I want to find the biaxial strain in the (001) plane at which GeS2 (Ibam) has an effective electron mass of 0.67 mₑ, within 0.01 mₑ. For this I use r2SCAN+D3(BJ) in the unnamed code. Runs are possible at -2.4, -1.2, 0, +1.2 and +2.4 %, and at no other settings.

The first run, at −1.2 %, gives 0.61 mₑ.

The value is too low. With only one run I cannot yet tell in which direction to move, so I make a second run at +1.2 %, which gives 0.67 mₑ. This is near enough to 0.67 mₑ, and the search is finished.